Using revTPSS in VASP, I calculate the density of states near the Fermi level of one candidate at a time until one of 10 crystals that contain rhodium reaches 0.316 states/eV per atom, within 0.030 states/eV per atom. For the structures themselves I relied on a prior relaxation with PBEsol.

I do not need to calculate the mean atomic mass. It is known for all candidates and listed here.

| candidate | structure | mean atomic mass (u) |
|---|---|---|
| Co2RhRu | P3m1 | 80 |
| Al2Cu5Rh | R-3m | 59 |
| Co2NiRh | P3m1 | 70 |
| PtRh3 | Imm2 | 126 |
| CeIn3Hg2Rh | P-4m2 | 141 |
| NiAgRh6 | P-6m2 | 98 |
| Co2RhIr | R-3m | 103 |
| TiCo3Rh3Mo | P-4m2 | 79 |
| MnNiRhGe | F-43m | 72 |
| CeIn3Cd2Rh | P-4m2 | 116 |

Earlier results for crystals that contain rhodium show that those with a higher mean atomic mass mostly have a higher density of states near the Fermi level. I use this to guide my choice. First I calculate Co2RhIr, which gives 1.368 states/eV per atom. Since the value is too high, I choose a crystal with a lower mean atomic mass, namely Co2NiRh at 70 u. Its result is 0.986 states/eV per atom. Too high, so the next candidate should have a lower mean atomic mass. I pick Al2Cu5Rh, with 59 u, which gives 0.308 states/eV per atom. This candidate is the one I wanted, found after three runs.